**Film height of TaNbTe2Se2 (single layer) as a function of share of Se replaced by S**

The question here is at which share of Se replaced by S the film height of TaNbTe2Se2 (single layer) comes within 0.005 Å of 3.992 Å. I answered it with PET-OMAD-S calculations in UPET 0.3.1. The answer has to come from runs at 0, 25, 50, 75 and 100 %, as I cannot run at any other setting.

The first run, at 25 %, gives 3.911 Å.

Too low, but from one run alone I could not tell which way to move. A second run at 0 % gives 3.853 Å.

The linear estimate from the last two runs is about 60 %. I used 50 %, the nearest setting available, and it gives 3.967 Å.

That was the right direction, but not far enough. The next run, at 75 %, gives 3.978 Å.

The last step went the right way but not far enough, so I ran 100 %, further on. It gives 3.990 Å.

I accepted this value, since it lies within the tolerance, and made no further runs.